The aim is to find the strain along [1-100] under uniaxial stress at which the volume per atom of AlN (wurtzite) reaches 10.50 Å³, within 0.01 Å³. This is determined by calculations with MEAM in LAMMPS 22 Jul 2025. Calculations are available only at the following settings: -1.2, 0, +1.2 and +2.4 %.

A first calculation at 0 % gives 10.44 Å³. It is known that stretching a crystal usually gives it more volume. As the value was too low, the search moved to +1.2 %, and the result was 10.47 Å³. Linear estimation from the last two runs places the target near +2.4 %. The closest available setting, +2.4 %, gives 10.50 Å³. This lies within the tolerance of the target value, and the search ends here.